# Target maximum zone-centre phonon frequency without LO shift among crystals of three elements

Target: maximum zone-centre phonon frequency without LO shift of 272 cm⁻¹ (tolerance 3 cm⁻¹). Candidates: 11 crystals of three elements. Method: EAM, LAMMPS 22 Jul 2025, one candidate per run.

Mean atomic mass is already known for each candidate:

| candidate | mean atomic mass (u) |
|---|---|
| Fe9Pd2Pt (Cmmm) | 75.88 |
| TiCuPt (half-Heusler) | 102.16 |
| Zr2TiAl (P4/mmm) | 64.32 |
| Cu4AgPt (Cm) | 92.86 |
| FeCo2Pt3 (P4/mmm) | 126.49 |
| Fe2Co3Pd3 (Pmmm) | 75.97 |
| AgPtMo2 (Pmm2) | 123.71 |
| AgAu2Pd (F-43m) | 152.06 |
| Ni2AuPd (I-4m2) | 105.19 |
| NiCu3Pt2 (Cm) | 106.58 |
| Ti2TaCo3 (Cm) | 75.58 |

Trend used for selection, valid for crystals of three elements: a higher mean atomic mass usually goes with a lower maximum zone-centre phonon frequency without LO shift, according to earlier results.

1. The first candidate is FeCo2Pt3. Its maximum zone-centre phonon frequency without LO shift is 242 cm⁻¹.
2. Too low. Next candidate with a lower mean atomic mass: NiCu3Pt2 (106.58 u), result 265 cm⁻¹.
3. Fitting a straight line to the last two points gives a mean atomic mass of about 100.52 u. TiCuPt, at 102.16 u, is the nearest match left. It yields 272 cm⁻¹.

This crystal is the one that was looked for.